## Adjusting the biaxial strain in the (100) plane to obtain the required band gap in Si9Ge3N16 (P1)

The question addressed here is which biaxial strain in the (100) plane gives Si9Ge3N16 (P1) a band gap of 5.487 eV, to within 0.020 eV. Runs are carried out with HSE06@PBE in GPAW 26.7.0. The crystal structures were relaxed beforehand with PBE, a different method from the one used for the values here. The set of permitted settings is limited to -1.5, -1, -0.5 and 0 %, and any run must use one of these.

The first run, at −0.5 %, gives 5.375 eV. That is too low, but which way to go is not yet known from one run. A trial at −1 % gives 5.478 eV. That lies within tolerance of the target of 5.487 eV, and the search stops after two runs.